### Finding the biaxial strain in the (10-10) plane that gives GaN (wurtzite) a chosen minimum direct gap

At which biaxial strain in the (10-10) plane does the minimum direct gap of GaN (wurtzite) reach 1.72 eV, within 0.03 eV? Calculations with PBEsol in VASP answer this. Calculations are available only at the following settings: 0, +1, +2 and +3 %.

The first run, at 0 %, gives 1.90 eV.

Since the first run already sat at one end of the range of settings and its value was too high, the remaining candidates all lie on one side of it. Of these, +1 % comes next, and it gives 1.73 eV. So the answer is +1 %, where the value is 1.73 eV. The search needed two runs.